Finding the pressure at which Si3Ge (P3m1) reaches a target volume per atom

Calculations with PBEsol in GPAW are used to find the pressure that brings the volume per atom of Si3Ge (P3m1) to 20.53 Å³, within 0.02 Å³. Calculations can be done at 0, 0.5, 1 and 2 GPa and at no other setting.

At 0 GPa, the first run gives 20.75 Å³. It is known that pressure lowers the volume per atom. With the current value too high, the search continues at 1 GPa, which yields 20.52 Å³. This agrees with 20.53 Å³ to within the tolerance, and the search is complete. Between the runs, an interpolation gives about 0.957 GPa as the setting for exactly 20.53 Å³.